## Search over biaxial strain in the (001) plane for a target density in Ta2NbN3 (Cm)

For Ta2NbN3 (Cm), we searched for the biaxial strain in the (001) plane at which the density equals 12.34 g/cm³ to within 0.04 g/cm³, using PBE as implemented in SIESTA 5.4.2. Runs could be performed only at -2, -1, 0, +1 and +2 %.

A first run at 0 % gives 12.52 g/cm³. Our value is too high. We know that stretching a crystal usually lowers its density, so the next setting to try is +2 %, and it yields 12.17 g/cm³.

The linear estimate based on the last two runs is about +1.0 %. At +1 %, the nearest setting available, the result is 12.34 g/cm³. The result falls within the tolerance, which completes the search after three runs.